The aim is to find the biaxial strain in the (0001) plane at which AlGaIn6N8 (P3m1) has a mean nearest-neighbour distance of 2.0140 Å, to within 0.0010 Å. I use PBEsol in VASP. Available settings: -1.2, 0, +1.2 and +2.4 %. Calculations at other settings are not possible.

My first run is at −1.2 %. It gives 1.9975 Å.

So far the result is too low. Because stretching a crystal usually moves its atoms apart, the next run used +1.2 %. It gives 2.0146 Å. The value is close enough to 2.0140 Å, so I end the search after two runs.